The question is which of 11 crystals of space group C2 that contain nitrogen has a bulk modulus of 89.61 GPa, within 6.00 GPa. The bulk modulus is calculated for one candidate at a time with PET-MAD-S 1.6 in UPET 0.3.1. Below, the candidates are listed with their volume per atom, taken from earlier calculations.

| candidate | volume per atom (Å³) |
|---|---|
| Nb4AsN3 | 12.7 |
| ZrSi2Ge3N8 | 11.2 |
| In4AgAu3I4N4 | 24.3 |
| SiGe3Sn2N8 | 12.1 |
| Al4N3F3 | 9.7 |
| AlIn4As3N2 | 21.0 |
| YScAl3GaN6 | 10.0 |
| Y4N3F3 | 15.9 |
| In2B3N5 | 9.3 |
| TaNb2CN2 | 11.1 |
| Al5Sb2AsN2 | 18.5 |

For crystals of space group C2 that contain nitrogen, earlier results suggest that a larger volume per atom mostly goes with a lower bulk modulus, and the choice of candidates follows this.

Nb4AsN3 is calculated first and gives 244.70 GPa. Since the value is too high, a larger volume per atom is needed. In4AgAu3I4N4 has 24.3 Å³ and gives 57.30 GPa. A straight line through the last two results puts the target at a volume per atom of about 22.3 Å³. Of those left, AlIn4As3N2 comes nearest (21.0 Å³). It gives 84.33 GPa. This is the crystal that was looked for, so the search ends here.